Finding a crystal with a chosen shear modulus among crystals of three elements

Which of these 10 crystals of three elements has a shear modulus of 90.7 GPa, to within 3.0 GPa? To find out, we calculate the shear modulus for one candidate at a time, using vdW-DF-cx in VASP.

Earlier calculations give us the mean nearest-neighbour distance of every candidate. These values are collected in the following table.

```
candidate         structure  mean nearest-neighbour distance (Å)
BaNbO3     cubic perovskite                                2.224
Zn2AgAu             Heusler                                2.711
TiGeO3     cubic perovskite                                2.084
LaNbO3     cubic perovskite                                2.197
AlGaNi2             Heusler                                2.488
ScZn2Au             Heusler                                2.744
GeSnO3     cubic perovskite                                2.175
ZrGeO3     cubic perovskite                                2.220
HfGeO3     cubic perovskite                                2.200
LiZn2Au             Heusler                                2.665
```

Among crystals of three elements, a larger mean nearest-neighbour distance mostly goes together with a lower shear modulus, as earlier results show. This gives us a useful hint for choosing the next candidate.

We start with LaNbO3, whose shear modulus comes out as 34.2 GPa. Since the value is too low, a crystal with a smaller mean nearest-neighbour distance is chosen next. This is TiGeO3, with 2.084 Å, and it gives 89.1 GPa. Because this result is within the tolerance, this crystal is the one we were looking for.